Which of 10 crystals of three elements has a minimum direct gap of 1.504 eV, within 0.200 eV? We calculate the minimum direct gap with HSE06@PBE in GPAW 26.7.0, one candidate at a time. The structures used here come from an earlier relaxation with r2SCAN.

We already have the mean atomic mass for all candidates. They are listed here.

| candidate | structure | mean atomic mass (u) |
|---|---|---|
| Si2Ge2Sn | Cm | 64.0 |
| ZrHf2O6 | Immm | 60.5 |
| AgNbO3 | R-3 | 49.8 |
| AlNO4 | P3_121 | 17.5 |
| GaAgTe2 | I-42d | 108.2 |
| KAu3S2 | C2/m | 115.7 |
| LiInSe2 | Pna2_1 | 69.9 |
| ZnCdSe2 | P-4m2 | 83.9 |
| MgBe2P2 | P-3m1 | 20.9 |
| AlGa4As5 | Imm2 | 68.0 |

We use a trend from earlier results. In crystals of three elements, the minimum direct gap is mostly smaller when the mean atomic mass is higher.

1. The search begins with LiInSe2, which gives 2.510 eV.
2. Too high. We move to a higher mean atomic mass and pick GaAgTe2, whose mean atomic mass is 108.2 u. This gives 1.079 eV.
3. Since the result is too low, we choose a crystal with a lower mean atomic mass. This is ZnCdSe2, at 83.9 u. Its result is 1.637 eV.

The result is within the tolerance of the target. We have found the crystal.